# Searching crystals of three elements for a chosen minimum direct gap

Here the question is which of 10 crystals of three elements reaches a minimum direct gap of 0.851 eV, within 0.200 eV. The candidates are calculated with r2SCAN in GPAW, one at a time. The crystal structures were relaxed beforehand with LDA, a different method from the one used for these values.

The mean atomic mass is already known for every candidate and is listed in the table below.

```json
[
  {"candidate": "LiAgF2", "structure": "I4_1/amd", "mean atomic mass (u)": 38.20},
  {"candidate": "GaAlN2", "structure": "P-4m2", "mean atomic mass (u)": 31.18},
  {"candidate": "HfGe5N8", "structure": "R-3m", "mean atomic mass (u)": 46.69},
  {"candidate": "CuSbBr4", "structure": "P2/m", "mean atomic mass (u)": 84.15},
  {"candidate": "RbLaF4", "structure": "R-3m", "mean atomic mass (u)": 50.06},
  {"candidate": "GaIn3Sb4", "structure": "P-43m", "mean atomic mass (u)": 112.65},
  {"candidate": "CaBe2As2", "structure": "P-3m1", "mean atomic mass (u)": 41.59},
  {"candidate": "GaInP2", "structure": "Pmn2_1", "mean atomic mass (u)": 61.62},
  {"candidate": "Li8SiO6", "structure": "P6_3cm", "mean atomic mass (u)": 11.97},
  {"candidate": "LaYO3", "structure": "P3m1", "mean atomic mass (u)": 55.16}
]
```

The choice is guided by earlier results for crystals of three elements. In these, a higher mean atomic mass mostly comes with a smaller minimum direct gap.

First we calculate LaYO3 and obtain 4.893 eV.

This is above the target. A higher mean atomic mass should help. GaIn3Sb4 has a mean atomic mass of 112.65 u, and its result is 0.300 eV.

Below the target: a lower mean atomic mass is needed, and CuSbBr4, at 84.15 u, gives 1.090 eV.

After three runs, it is worth taking stock. The rule behind the search, together with the values computed so far, places the wanted mean atomic mass between 84.15 u and 112.65 u. None of the candidates left to try has a value in that interval, so the search stops at this point. Of the crystals computed, CuSbBr4 came closest, at 1.090 eV.